At which biaxial strain in the (0001) plane does the strain normal to the plane of TiCrAlC (P-3m1) reach -0.6 %, within 0.1 %? Calculations with WC in SIESTA 5.4.2 answer this. We are restricted to runs at -2, -1, +1 and +2 %.

We start at +2 %. The result is -1.2 %. It is known that a crystal that is stretched in a plane usually gets thinner across it. Since the value so far is too low, this points the search toward +1 %, and that setting gives -0.6 %. Since this value lies within the tolerance, no further run is needed.